## Screening crystals of space group P3m1 by volume per atom

Among 14 crystals of space group P3m1, one with a volume per atom of 23.84 Å³ within 0.70 Å³ is the goal. We compute the volume per atom candidate by candidate with r2SCAN+D3(BJ) in VASP 6.6.1.

The table below lists the mean atomic mass of each candidate, which is already known.

| candidate | mean atomic mass (u) |
|---|---|
| Ga5SbTe7Se2 | 101.43 |
| GaBi5Te5Se4 | 137.90 |
| Zr2HfSe3S3 | 77.11 |
| SiSnSe3S | 69.29 |
| Ga4Te3Se | 92.58 |
| ZrTiSeS3 | 52.37 |
| PtMoTe2Se2 | 117.36 |
| B5Sb3N8 | 33.21 |
| MgGeN2 | 31.24 |
| In4Se3S | 91.03 |
| AlGaAsP | 50.65 |
| Sn5TeSe8S | 92.33 |
| BSbP2 | 48.63 |
| In2As3P4N3 | 51.69 |

For crystals of space group P3m1, earlier results link a higher mean atomic mass to a larger volume per atom in most cases, and the search relies on this link.

A calculation for Sn5TeSe8S, the first candidate, yields 26.53 Å³.

To bring the result down, the next candidate is Zr2HfSe3S3, whose mean atomic mass of 77.11 u is lower. It gives 23.92 Å³.

This crystal fits the target of 23.84 Å³, and the search concludes after two runs in total.